# Search for a target formation energy among crystals that contain tantalum

Out of 10 crystals that contain tantalum, the search looks for one with a formation energy of −0.754 eV/atom ± 0.100 eV/atom. Each candidate is calculated in turn with r2SCAN in VASP. The volume per atom of each candidate is known from earlier calculations and is listed below.

| candidate | structure | volume per atom (Å³) |
|---|---|---|
| Ta2VN3 | P-6 | 10.716 |
| TaNb3As2N2 | Pmm2 | 14.161 |
| ScTaCdAs | Pmmn | 20.641 |
| Ti3TaSi4 | Pmmm | 14.795 |
| TiTaO4 | Cmmm | 11.244 |
| Ta2NbP3 | P-3m1 | 16.134 |
| ScTa2InO8 | Cm | 12.812 |
| Ta2NbC3 | P-6m2 | 13.127 |
| Ta4SnPbC4 | P3m1 | 16.707 |
| Ta2W2Si5Ge3 | Pm | 14.542 |

Among crystals that contain tantalum, a larger volume per atom has mostly gone with a higher formation energy in earlier results, and the search uses this as a guide. The first candidate is Ta2NbP3, with a formation energy of −0.549 eV/atom. To bring the result down, a crystal with a smaller volume per atom is chosen, namely Ti3TaSi4 at 14.795 Å³, and it yields −0.448 eV/atom. The result for Ti3TaSi4 moved away from the target, contrary to the rule of thumb. The volume per atom therefore does not determine the outcome alone. As the result exceeds the target, the next candidate should have a smaller volume per atom. TaNb3As2N2, with 14.161 Å³, yields −0.718 eV/atom. The search therefore ends with this crystal, having required three runs in total.